A series of BLYP calculations in SIESTA was undertaken to establish the biaxial strain in the (010) plane at which the strain normal to the plane of W2MoN3 (Amm2) lies within 0.20 % of 1.13 %. Calculations can be carried out only at the following settings: -3, -1.5, +1.5 and +3 %.

The initial run was made at +1.5 % and produced -1.00 %. Because a crystal that is stretched in a plane usually gets thinner across it, a value that is too low indicates which side of the range to pursue. The run at -1.5 % was chosen on that basis and yields 1.08 %. The tolerance is met, and the search is accordingly closed.